Among 12 crystals that contain aluminium, we seek an effective electron mass of 0.51 mₑ, allowing a deviation of 0.04 mₑ. Calculations with PBEsol in GPAW 26.7.0 proceed one candidate at a time. We take the crystal structures from relaxations carried out beforehand with PBE.

For each candidate, the band gap is already known from previous calculations. The table collects these values.

| candidate | band gap (eV) |
|---|---|
| ScAl4GaIn2N8 (Cm) | 1.9 |
| Al2Ga4Sb2AsP3 (Cm) | 0.4 |
| AlGa2As3 (R3) | 0.5 |
| La2ScAlO6 (P-6m2) | 3.2 |
| Al4Sb3As (P-43m) | 0.7 |
| ScAl2Ga2N5 (P-1) | 2.1 |
| LaLuAl2O6 (P-3m1) | 3.1 |
| Al2AsP (R3m) | 1.3 |
| LaYAl2O6 (R32) | 4.5 |
| Al3SbAs2O12 (C2) | 3.1 |
| ScAlBi2O6 (R3) | 2.9 |
| YAl4N5 (I4/m) | 2.4 |

For crystals that contain aluminium, previous results indicate that band gap and effective electron mass mostly rise together, so that a larger band gap points to a larger effective electron mass. This serves as a guide in the search.

We take Al2AsP first and obtain an effective electron mass of 0.32 mₑ.

We are below the target and move to ScAl4GaIn2N8, whose band gap of 1.9 eV is larger. This gives 0.23 mₑ.

The rule of thumb fails for ScAl4GaIn2N8, whose result lies further from the target. The band gap therefore does not determine everything, and we carry on. Since the result falls short of the target, the next candidate has a larger band gap. We take ScAlBi2O6 (2.9 eV) and find 0.55 mₑ.

The result meets the target of 0.51 mₑ, so this crystal is the one sought.